**A search of crystals with the rock-salt structure for a specified maximum zone-centre phonon frequency without LO shift**

Which of 12 crystals with the rock-salt structure has a maximum zone-centre phonon frequency without LO shift of 115.1 cm⁻¹, within 10.0 cm⁻¹? We calculated the maximum zone-centre phonon frequency without LO shift with r2SCAN in GPAW, one candidate at a time. The following table gives the bulk modulus of the candidates, taken from earlier calculations.

\begin{tabular}{lr}
\hline
candidate & bulk modulus (GPa) \\
\hline
BaO & 75.16 \\
HfC & 251.33 \\
NbC & 310.50 \\
ScS & 105.28 \\
HgS & 77.88 \\
KF & 35.78 \\
CsBr & 12.02 \\
LaS & 85.09 \\
MgO & 166.31 \\
InC & 140.23 \\
TaSi & 168.91 \\
AlN & 273.58 \\
\hline
\end{tabular}

For crystals with the rock-salt structure, earlier results indicate that the maximum zone-centre phonon frequency without LO shift is mostly higher where the bulk modulus is higher. The search made use of this relation.

We began with NbC, for which the maximum zone-centre phonon frequency without LO shift is 501.9 cm⁻¹.

With the value above the target, the search moved to BaO, a crystal with a lower bulk modulus (75.16 GPa), which gives 114.4 cm⁻¹.

The result lies within the tolerance, and this crystal is therefore the one sought.